This section looks for a crystal among 13 point defects in crystals that contain sulfur whose change in volume per atom is -1.059 %, within 0.200 %. Candidates are calculated one after another with SevenNet-0+D3(BJ) in SevenNet.

For each candidate, the distance to the site's neighbours is already known from earlier calculations:

| candidate | crystal structure | defect | mean distance to neighbours (Å) |
|---|---|---|---|
| ZrHfSe3S | P3m1 | Bi-doped, cell of 24 atoms | 2.99 |
| TiSnSe2S2 | P3m1 | As-doped, cell of 24 atoms | 2.61 |
| WMoTeS3 | P3m1 | Sb-doped, cell of 36 atoms | 2.80 |
| Sn4SeS7 | Cm | 7.14% As | 2.66 |
| TiSn2Se3S3 | P3m1 | Bi-doped, cell of 36 atoms | 2.77 |
| Mo2Se3S | P3m1 | N-doped, cell of 24 atoms | 2.05 |
| HfSeS | P3m1 | Al-doped, cell of 24 atoms | 2.52 |
| W2Se3S | P-6m2 | I-doped, cell of 36 atoms | 2.76 |
| ZrHf2Se4S2 | Cm | N-doped, cell of 27 atoms | 2.06 |
| Zn2SeS | Pmn2_1 | Br-doped, cell of 32 atoms | 2.60 |
| ZnS | zinc blende | 6.25% Au | 2.41 |
| ZrHfSe2S2 | P3m1 | Cl-doped, +1% biaxial strain in the (0001) plane, cell of 24 atoms | 2.63 |
| HfSnSe2S2 | P3m1 | F-doped, cell of 24 atoms | 2.29 |

Earlier results for point defects in crystals that contain sulfur show that those with a larger distance to the site's neighbours mostly have a larger change in volume per atom. This guides the choice of candidates. A first calculation for ZnS with 6.25% Au yields a change in volume per atom of 0.904 %. Too high. The search turns to N-doped ZrHf2Se4S2, whose distance to the site's neighbours of 2.06 Å is smaller, and finds -0.122 %. Since the value is above the target, a candidate with a smaller distance to the site's neighbours is chosen: N-doped Mo2Se3S, at 2.05 Å. Its result is -1.031 %. This crystal is the one that was looked for, found after three runs.